Our target is a density of 4.866 g/cm³ for Mg2Zn5O7 (R3m), within 0.020 g/cm³, and the setting to vary is the pressure. Each run is a PBEsol calculation in VASP. The choice is limited, as the calculations can be carried out only at 0, 4, 8, 12 and 16 GPa.

Starting at 16 GPa, we obtain 5.357 g/cm³. Because pressure raises the density, a value that is too high points towards 12 GPa. Running that setting yields 5.249 g/cm³.

A linear estimate from the last two runs points to roughly -2.2 GPa, so the next run is at 0 GPa, the nearest available, giving 4.875 g/cm³. That is within the tolerance, so the search stops here.